Calculations with GPAW, using LDA, are performed candidate by candidate in order to find which of 13 crystals that contain oxygen has a density of 6.49 g/cm³, within 0.10 g/cm³.

The mean atomic mass is already known for every candidate and is listed in the following table.

```
candidate     structure  mean atomic mass (u)
ZrO2             Pca2_1                  41.1
Al2O3            P3_121                  20.4
TaAlSiGeO8        I-4m2                  36.4
Ba2ZrHfO6        P4/mmm                  64.0
LiGaO2           P4/mmm                  27.2
Ba2SO              R-3m                  80.7
Al2GaInO6            R3                  33.5
ZrSiO4            I-4m2                  30.6
WSnO5              I4mm                  54.6
Y2MnNiO6          P-6m2                  38.7
Ba2Sr4SnPbO2      P-4m2                  98.3
YTaSiGeO8         I-4m2                  41.5
HfO2               Pnma                  70.2
```

The choice is guided by earlier results for crystals that contain oxygen, in which the density is mostly higher where the mean atomic mass is higher.

First in line is ZrSiO4, with a calculated density of 4.58 g/cm³.

As the result falls short of the target, the next candidate should have a higher mean atomic mass. WSnO5, with 54.6 u, yields 5.06 g/cm³.

This is too low, so a crystal with a higher mean atomic mass is taken next: Ba2ZrHfO6, whose mean atomic mass is 64.0 u. It gives 7.53 g/cm³.

The results so far, read alongside the rule that has steered the search, suggest that the desired crystal should have a mean atomic mass between 54.6 u and 64.0 u. No untried candidate lies in this interval, so the search ends here after three runs, the closest result having been 7.53 g/cm³, for Ba2ZrHfO6.